**Search over pressure for the target volume per atom of Zr3HfO8 (I-42m)**

For Zr3HfO8 (I-42m), we vary the pressure and calculate the volume per atom with r2SCAN in the unnamed code until it meets 10.925 Å³, within 0.030 Å³. The search is limited to the settings 0, 3, 6 and 12 GPa.

At 0 GPa, the first calculation yields 11.249 Å³. The current result is too high, and pressure lowers the volume per atom. The next run therefore uses 3 GPa and yields 11.075 Å³. The last two runs, joined by a straight line, point to roughly 5.6 GPa. At 6 GPa, the nearest available setting, the result is 10.918 Å³. With the result inside the tolerance around the target of 10.925 Å³, the search finishes after three runs.